# Screening films that contain yttrium for a wanted ionisation energy

Which of these 11 films that contain yttrium has an ionisation energy of 5.58 eV, to within 0.20 eV? We work through them one at a time with PBEsol in SIESTA.

From earlier calculations we already know the band gap of every candidate. Here they are:

| candidate | crystal structure | film | band gap (eV) |
|---|---|---|---|
| LaYO3(11-20) | P3m1 | 3.8 Å | 3.35 |
| YTaO4(001) | P2_1 | 15.9 Å | 3.04 |
| Y2Sc3N5(010) | Immm | 4.7 Å | 0.38 |
| YNbO4(001) | P2/c | 5.3 Å | 4.04 |
| YClO(100) | P4/nmm | 3.9 Å | 5.23 |
| Y3Si2I(11-20) | P-3m1 | 4.1 Å | 0.38 |
| La2LuYO6(11-20) | P3m1 | 3.8 Å | 3.31 |
| Y2SeC(11-20) | R-3m | 3.7 Å | 1.42 |
| YAlO3(11-20) | P3m1 | 9.9 Å | 3.39 |
| YSc2InN4(010) | C2/m | 8.2 Å | 0.69 |
| YScInN3(010) | Imm2 | 9.4 Å | 1.17 |

To pick candidates we lean on earlier results for films that contain yttrium: those with a larger band gap mostly have a higher ionisation energy. First up is YClO(100), with a result of 7.12 eV. That is too high, so next we take a crystal with a smaller band gap: YAlO3(11-20), whose band gap is 3.39 eV. It gives 5.84 eV. A linear estimate from the last two results points to a band gap of about 3.02 eV. The closest remaining candidate is YTaO4(001), at 3.04 eV. It gives 3.41 eV. Drawing a straight line through the last two points, we expect the target near a band gap of 3.35 eV. So we take LaYO3(11-20) (3.35 eV) and get 4.28 eV. Closing this search with no result. The band gap we need lies between 3.35 eV and 3.39 eV, judging from the results and from the rule we used to choose candidates. There is no candidate left untried in that range. Our best result was 5.84 eV, obtained for YAlO3(11-20).